## Finding the biaxial strain in the (0001) plane at which ZrTe2 (CdI2 type) reaches a target Fermi velocity

Target: a Fermi velocity of 4.920 ×10⁵ m/s for ZrTe2 (CdI2 type), with a tolerance of 0.020 ×10⁵ m/s. We vary the biaxial strain in the (0001) plane and calculate each case with LDA+SOC in Elk. Before these calculations, the structures had been relaxed with PBE+D3(BJ). Only -2, -1, 0, +1 and +2 % are possible settings for a run here.

We start at 0 % and get 5.075 ×10⁵ m/s. Too high, and with a single point the direction is unclear. A second run at +2 % gives 4.710 ×10⁵ m/s.

A linear estimate through the last two runs points to about +0.8 %. We run the nearest setting, +1 %, and obtain 4.910 ×10⁵ m/s. That is within the tolerance, so the search stops here.

The following table puts the runs described above side by side, in the sequence they were made.

```json
[
  {"strain (%)": 0, "mean Fermi velocity (×10⁵ m/s)": 5.075},
  {"strain (%)": 2, "mean Fermi velocity (×10⁵ m/s)": 4.710},
  {"strain (%)": 1, "mean Fermi velocity (×10⁵ m/s)": 4.910}
]
```